The question is which biaxial strain in its plane brings the mean nearest-neighbour distance of TiSnSe4 (single layer) to 2.626 Å, within 0.001 Å. Each run uses PBE in VASP 6.6.1. Runs can be made at -1.5, -0.75, 0, +0.75 and +1.5 % and at no other settings.

The search starts at 0 % and gets 2.614 Å.

The current value is too low. As stretching a crystal usually moves its atoms apart, the search steps to +1.5 % and obtains 2.626 Å. That meets the target of 2.626 Å within tolerance. The search stops here, after two runs.